### Looking among crystals of four elements for one with a given density of states near the Fermi level

Which of these 9 crystals of four elements has a density of states near the Fermi level of 0.55 states/eV per atom, give or take 0.01 states/eV per atom? One candidate at a time, revPBE calculations in the unnamed plane-wave code answer that. From earlier calculations, the mean nearest-neighbour distance of each candidate is already known:

```json
[
  {"candidate": "Ba2PbBiO6 (C2/m)", "mean nearest-neighbour distance (Å)": 2.3217},
  {"candidate": "Ba2PbBiS6 (C2/m)", "mean nearest-neighbour distance (Å)": 2.8162},
  {"candidate": "K4Cd2CS2 (P4/mmm)", "mean nearest-neighbour distance (Å)": 2.9345},
  {"candidate": "Sc2Ni3Ru3C2 (P-4m2)", "mean nearest-neighbour distance (Å)": 2.1486},
  {"candidate": "Sc2Pd3Ru3C2 (P-4m2)", "mean nearest-neighbour distance (Å)": 2.2371},
  {"candidate": "Sc2Cu3Ru3C2 (P-4m2)", "mean nearest-neighbour distance (Å)": 2.1715},
  {"candidate": "NiPdSiGe (Pmn2_1)", "mean nearest-neighbour distance (Å)": 2.4192},
  {"candidate": "Sc2Fe3Ru3C2 (P-4m2)", "mean nearest-neighbour distance (Å)": 2.1380},
  {"candidate": "Sc2Co3Ru3C2 (P-4m2)", "mean nearest-neighbour distance (Å)": 2.1310}
]
```

Earlier results for crystals of four elements show that those with a larger mean nearest-neighbour distance mostly have a lower density of states near the Fermi level, which helps guide the choice.

Starting with Sc2Fe3Ru3C2, the result is 0.94 states/eV per atom. With the last result too high, Ba2PbBiS6 follows (mean nearest-neighbour distance 2.8162 Å, which is larger), and it gives 0.55 states/eV per atom. With that, the search is over, since this crystal meets the target within tolerance.